Formation energy among crystals that contain molybdenum

Which of 11 crystals that contain molybdenum has a formation energy of -0.73 eV/atom, within 0.04 eV/atom? The formation energy is calculated with LDA in VASP, one candidate at a time. We start from earlier calculations of the mean nearest-neighbour distance. The table gives it for every candidate.

| candidate | mean nearest-neighbour distance (Å) |
|---|---|
| V4MoSi3 (I4/mcm) | 2.414 |
| W3MoO12 (P4/mmm) | 1.891 |
| Nb4Mo2C3N3 (P3m1) | 2.162 |
| WMoSi3Ge (P4mm) | 2.589 |
| VCrMo2N4 (P-3m1) | 2.070 |
| Nb2PtIrMo4 (Pm) | 2.542 |
| VMo3N2 (C2/m) | 2.024 |
| TaMo5N6 (C2/m) | 2.150 |
| NbMo (P4/mmm) | 2.631 |
| WMoTe2Se2 (P-6m2) | 2.606 |
| NbWMo (Fmm2) | 2.701 |

For crystals that contain molybdenum, mean nearest-neighbour distance and formation energy mostly rise together in earlier results. A larger mean nearest-neighbour distance thus points to a higher formation energy. This rule is limited to crystals that contain molybdenum.

NbWMo is calculated first and gives -0.07 eV/atom.

The result is above the target, so we pick a crystal with a smaller mean nearest-neighbour distance. This is Nb2PtIrMo4, with 2.542 Å. It yields -0.23 eV/atom.

The last two results, joined by a straight line, suggest a mean nearest-neighbour distance of about 2.045 Å. Next is VMo3N2, whose mean nearest-neighbour distance of 2.024 Å comes nearest. It gives -0.74 eV/atom.

This is within the tolerance. The search is complete.